Using GPAW 26.7.0 with PBEsol, we search for the biaxial strain in the (010) plane that brings the volume per atom of Zn3HgS4 (Pm) to 21.356 Å³ within 0.040 Å³. Calculations are available only at 0, +1, +2 and +3 %.

A first calculation at 0 % returns 20.637 Å³.

The value obtained so far is too low. It is known that stretching a crystal usually gives it more volume, so the search moves to +2 % and obtains 21.094 Å³.

Linear estimation from the two latest runs gives about +3.1 %. The nearest available setting is +3 %, which returns 21.340 Å³.

This lies within the tolerance, and the search ends after three runs.